At which strain along [111] under uniaxial stress does GaN (rock salt) have a mean nearest-neighbour distance of 2.1418 Å, to within 0.0009 Å? We address this with PBE calculations in ABINIT. The set of possible settings was limited to -0.8, 0, +0.8 and +1.6 %.

The starting point is 0 %. It gives 2.1359 Å. The result so far is too low. It is known that stretching a crystal usually moves its atoms apart. The next run therefore uses +0.8 %. It gives 2.1402 Å. The result moved toward the target but fell short. We continue to +1.6 %. This gives 2.1446 Å. The settings +0.8 % and +1.6 % are neighbours, and their results bracket the target of 2.1418 Å. Both results miss the tolerance. The closest result, 2.1402 Å, comes from +0.8 %. Interpolating linearly between the two gives an estimate of about +1.09 %.